At which strain along [1-100] under uniaxial stress does the minimum direct gap of AlP (wurtzite) come to 1.983 eV, within 0.020 eV? I used PBEsol calculations in SIESTA to find out. My runs can be set up at 0, +1, +2 and +3 % and nowhere else.

I started at 0 %, which gives 2.317 eV. At the extreme setting used first, the result was too high. I therefore turned to the remaining side and ran +1 %, which gives 2.214 eV. The linear estimate from the last two runs is about +3.2 %. I used +3 %, the nearest setting available, and it gives 1.974 eV. This is within the tolerance, so I ended the search here.

The following table repeats each run described above, in the sequence in which it was made.

```
strain (%),minimum direct gap (eV)
0,2.317
1,2.214
3,1.974
```